Question: at which share of Ga replaced by Al does the band gap of Ga3InP4 (Cm) come to 2.000 eV, within 0.010 eV? I answer it with HSE06@PBE calculations in GPAW 26.7.0. Before computing the values, I relaxed the structures with PBE. I can only run the calculation at 0, 33.3, 66.7 and 100 %.

I start at 33.3 %. It gives 1.961 eV. The value is too low, and one run gives no direction. Second run at 100 %: 2.402 eV. Bracketed by 33.3 % and 100 %. I try 66.7 %, which lies between, and get 1.995 eV. This is close enough to 2.000 eV. The search ends after three runs. Between the runs, the exact target of 2.000 eV would lie at about 67.1 %.